## How the biaxial strain in the (100) plane sets the volume per atom of Ga2AsP (P-4m2)

The question is simple: for which biaxial strain in the (100) plane does the volume per atom of Ga2AsP (P-4m2) come to 22.888 Å³, within a margin of 0.050 Å³? Calculations with GFN1-xTB in tblite supply the answer. The calculations can only be run at a fixed set of settings, however: -1, 0, +1 and +2 %.

Starting at 0 %, we obtain 23.177 Å³.

So far the value is too high. Since stretching a crystal usually gives it more volume, the next setting to try is −1 %, which gives 22.874 Å³.

That lies within the tolerance, and no further runs are needed.

Exactly 22.888 Å³ would come at roughly −0.95 %, to judge by interpolating between the runs.